# Searching crystals of three elements for a target band gap

For 14 crystals of three elements, the question is which one has a band gap of 4.0 eV, give or take 0.2 eV. The band gap of each candidate is calculated in turn with PBE0@PBE in GPAW 26.7.0. For the crystal structures, a prior relaxation with r2SCAN was used.

Below, each candidate is shown with its mean atomic mass, which is available in advance.

```
candidate            mean atomic mass (u)
In2AsP (Cm)                          83.9
LaAlO3 (I4/mcm)                      42.8
MgZnO2 (R-3m)                        30.4
Sn2OF2 (P4_2/nmc)                    58.3
CaCN2 (R-3m)                         20.0
Al5BN6 (P3m1)                        19.1
Tl2SnCl6 (Fm-3m)                     82.2
Y2Zr2O7 (Fd-3m)                      42.9
ZrSO (half-Heusler)                  46.4
Zr3GeO8 (Pmmm)                       39.5
AlGa4As5 (Imm2)                      68.0
ZrWO5 (Pm)                           50.7
LaTaO4 (Cmc2_1)                      64.0
Al3SbAs2 (Cm)                        58.8
```

The choice of candidates follows a pattern seen in earlier results for crystals of three elements: a higher mean atomic mass mostly comes with a smaller band gap.

The search begins with Sn2OF2, which gives 3.7 eV.

Since the value is below the target, a candidate with a lower mean atomic mass is chosen: ZrWO5, at 50.7 u. Its result is 3.0 eV.

Contrary to the rule of thumb, ZrWO5 took the value further from the target. Clearly mean atomic mass does not decide everything, and the search continues. With the result too low, Zr3GeO8 follows, having a lower mean atomic mass of 39.5 u. It gives 3.9 eV.

That makes it the crystal sought, and the search stops after three runs.